Candidates for a given band gap from crystals of three elements

We look for a crystal among 12 crystals of three elements whose band gap is 4.817 eV, to within 0.200 eV. Each candidate is calculated in turn, using PBE0 in the unnamed plane-wave code. The crystal structures were relaxed beforehand with PBEsol.

Below, the candidates are listed with their known mean atomic mass.

\begin{tabular}{lr}
\hline
candidate & mean atomic mass (u) \\
\hline
Pb6TeSe5 (P-6m2) & 147 \\
Ga3In2As5 (I-4m2) & 81 \\
KNa2Cl3 (Immm) & 32 \\
MgZnSe2 (R3m) & 62 \\
CrAgS2 (R3m) & 56 \\
LaAlO3 (Imma) & 43 \\
In2SeS (Pmn2\_1) & 85 \\
InTlTe5 (C2) & 137 \\
SnSiO4 (C2) & 35 \\
Al3GaP4 (P-43m) & 34 \\
KAg2Cl3 (Immm) & 60 \\
In7AsP6 (Cm) & 76 \\
\hline
\end{tabular}

Within crystals of three elements, the mean atomic masses and band gaps from earlier results mostly move in opposite directions. A higher mean atomic mass thus points to a smaller band gap. This guides which candidate is tried next.

First, In7AsP6 is calculated. The result is 1.887 eV. Too low, so we move to a lower mean atomic mass. The candidate is KNa2Cl3, at 32 u. The calculation yields 7.124 eV. From a linear estimate through the last two points, the target lies at a mean atomic mass of about 51 u. CrAgS2, at 56 u, comes closest and returns 2.551 eV. The target is estimated at a mean atomic mass of about 44 u by a straight line through the last two points, and LaAlO3, with 43 u, is the closest remaining choice. It gives 6.000 eV. The search does not find the wanted crystal. Its mean atomic mass is expected between 43 u and 56 u, according to the results and the guiding rule. No untried candidate has a mean atomic mass in that interval. The best result so far belongs to LaAlO3, with 6.000 eV. This conclusion rests on four runs in total.